This search covers 10 crystals that contain lead and targets a maximum zone-centre phonon frequency without LO shift of 960.5 cm⁻¹ within 20.0 cm⁻¹. The maximum zone-centre phonon frequency without LO shift is calculated for each candidate in turn, with SevenNet-0 in SevenNet.

For each candidate, the bulk modulus is already known from earlier calculations:

```
candidate            bulk modulus (GPa)
Ba2Zr3PbO9 (P4/mmm)               153.9
V6SnPb (Pm-3)                     145.5
BaHf2PbO6 (Amm2)                  144.3
CdPbO3 (R-3)                      107.4
Zr3Cu4Pb2 (P-62m)                  92.5
Cu5Pb2O6 (P-31m)                   95.9
CaPt3PbO8 (R3m)                   116.8
Si3PbC4 (R3m)                     155.6
MnPb3Te2Se2 (Pm)                   33.8
MoSnPbO6 (P312)                    77.2
```

For crystals that contain lead, earlier results suggest that the maximum zone-centre phonon frequency without LO shift is mostly higher where the bulk modulus is higher, and the search follows this trend. The first result, for CdPbO3, is 498.8 cm⁻¹. The result is below the target. Next is Si3PbC4, with a higher bulk modulus of 155.6 GPa, giving 965.2 cm⁻¹. This crystal is the one we were looking for, and the search ends here after two runs.